At what share of Zr replaced by Hf does the formation energy of Zr2Cu (C2/m) reach -0.0811 eV/atom, within 0.0003 eV/atom? Calculations with PBEsol in GPAW answer this. Only a limited set of settings is available. It consists of 0, 25, 50, 75 and 100 %.

We start at 0 %. The result is -0.0946 eV/atom. Because the first run sat at the end of the range and came out too low, only one side can be searched. 50 % is tried next. It yields -0.0839 eV/atom. Right direction, too short a step. We go on to 75 % and get -0.0810 eV/atom. The result matches -0.0811 eV/atom within the tolerance. We stop here.